### What pressure gives ZrGeO4 (I4_1/a) the maximum zone-centre phonon frequency without LO shift we want?

The aim is to find the pressure that gives ZrGeO4 (I4_1/a) a maximum zone-centre phonon frequency without LO shift of 802.9 cm⁻¹, within 3.0 cm⁻¹. This is worked out with a series of calculations using PET-OMAD-S in UPET. Results can be obtained for 0, 5, 10 and 15 GPa and nothing in between.

At 0 GPa, the first calculation comes out at 760.4 cm⁻¹. The opening run sat at one end of the range of settings, and its value was too low. With only one direction left to explore, we move to 10 GPa, which produces 801.3 cm⁻¹. This is close enough to the target of 802.9 cm⁻¹, and the search stops.